# Screening crystals that contain mercury for a given value of maximum zone-centre phonon frequency without LO shift

The maximum zone-centre phonon frequency without LO shift of 14 crystals that contain mercury is calculated one by one with PBE+D3 in SIESTA until one comes within 8.00 cm⁻¹ of 337.28 cm⁻¹. Values of the mean nearest-neighbour distance for all candidates come from earlier calculations and are shown here.

```
candidate,mean nearest-neighbour distance (Å)
MgHgS2 (R3m),2.483
MgHgTeSe (R3m),2.672
MgHgI4 (P-4m2),2.819
Mg2CdHg2S5 (I-4m2),2.503
HgSe (zinc blende),2.681
ZnHg2Te3 (Imm2),2.727
HgCdSe2 (P-4m2),2.643
MgZnHgTe3 (P3m1),2.745
CdHgS2 (P-4m2),2.531
MgHgBr4 (P-4m2),2.615
MgHgSe2 (P3m1),2.596
Cd2HgTe3 (P3m1),2.846
Hg4Te3Se (P-43m),2.755
MgZn2HgTe4 (P-4m2),2.688
```

Since earlier results for crystals that contain mercury show that those with a larger mean nearest-neighbour distance mostly have a lower maximum zone-centre phonon frequency without LO shift, the mean nearest-neighbour distance of each candidate offered a guide to where its maximum zone-centre phonon frequency without LO shift would lie. The search starts with MgZn2HgTe4, which gives a maximum zone-centre phonon frequency without LO shift of 293.87 cm⁻¹. This is below the target, and MgHgBr4 is chosen next for its smaller mean nearest-neighbour distance of 2.615 Å. It yields 339.83 cm⁻¹. This crystal is the one that was looked for, and the search ends after two runs.